Density of Sr2TiMnO6 (P4/mmm) tuned by strain along [100] under uniaxial stress

The question was at which strain along [100] under uniaxial stress the density of Sr2TiMnO6 (P4/mmm) came to 5.407 g/cm³, within 0.004 g/cm³. This was answered by PBEsol calculations in CP2K. We could run the calculations at -1, 0, +1 and +2 %, and at no other settings.

The first run, at -1 %, gave 5.438 g/cm³. Result too high. Because stretching a crystal usually lowers its density, the search moved to +1 %, which returned 5.380 g/cm³. A straight line through the last two runs reached the target at about +0.1 %. The nearest available setting was 0 %, which gave 5.409 g/cm³. The result lay within the tolerance, so the search stopped there.